Biaxial strain in the plane normal to [001] as a handle on the volume per atom of BN (P6_3/mmc)

What we want is the biaxial strain in the plane normal to [001] at which BN (P6_3/mmc) has a volume per atom of 8.08 Å³, give or take 0.06 Å³. To find it, we run r2SCAN+rVV10 calculations in the unnamed code. Here the choice is fixed in advance: a run is possible at -4.4, -3.02, 0 and +2.4 % and at no other setting.

The first run, at 0 %, gives 8.83 Å³.

So far the result is too high. We know that stretching a crystal usually gives it more volume. That points us to −4.4 %, which comes out at 8.07 Å³.

Close enough to 8.08 Å³, and the search ends after two runs.